### Tuning the volume per atom of Ge5Sn (Cm) by pressure

The pressure giving a volume per atom of 24.93 Å³ ± 0.03 Å³ for Ge5Sn (Cm) is sought. Runs are made with GFN1-xTB in tblite 0.8.0. The available settings are limited to 0, 0.5, 1, 1.5 and 2 GPa.

Run 1, at 0 GPa: 25.45 Å³. Because pressure lowers the volume per atom, and the value obtained so far is too high, the search was moved to 1 GPa. This run gave 25.09 Å³. A straight line through the last two runs reaches the target at about 1.44 GPa. The nearest available setting, 1.5 GPa, gives 24.92 Å³. The value is within the tolerance, and the search was stopped here, after three runs.